**Dependence of the mean nearest-neighbour distance of Bi2TeSe2 (R-3m) on share of Se replaced by S**

The question is at which share of Se replaced by S the mean nearest-neighbour distance of Bi2TeSe2 (R-3m) comes to 2.877 Å to within 0.004 Å. It is answered by calculations with rev-vdW-DF2 in VASP. The available settings are limited to 0, 33.3, 66.7, 83.3 and 100 %, and each run uses one of these.

At 83.3 % the first result is 2.866 Å. This is too low. As the direction is not yet known, a second run is made at 33.3 %, giving 2.917 Å. Estimate (straight line through the last two runs): about 73 %. Next run at 66.7 %, nearest available. Result: 2.877 Å. The result agrees with the target of 2.877 Å to within the tolerance, so the search is complete after three runs.